Among 10 crystals of space group R-3m, I searched for a maximum zone-centre phonon frequency without LO shift of 178.5 cm⁻¹ within 20.0 cm⁻¹, running PBE+D4 in CP2K for one candidate at a time. The mean nearest-neighbour distance of each candidate is known from earlier calculations:

```
candidate  mean nearest-neighbour distance (Å)
As                                      2.5391
As2Te2Se                                2.8141
CdCl2                                   2.6733
Sb2TeSe2                                2.8979
KBiO2                                   2.5350
InAgO2                                  2.1198
Li4SeS                                  2.4860
KBiS2                                   2.9299
Sb2Te2Se                                3.0007
InCuO2                                  1.9375
```

Earlier results for crystals of space group R-3m show that those with a larger mean nearest-neighbour distance mostly have a lower maximum zone-centre phonon frequency without LO shift. That guides the choice here.

1. The first run, for InCuO2, gives 644.9 cm⁻¹.
2. The result is too high. Sb2TeSe2, whose mean nearest-neighbour distance is 2.8979 Å and so larger, gives 192.9 cm⁻¹.

That is close enough to 178.5 cm⁻¹ to be within the tolerance, so this crystal is the one sought.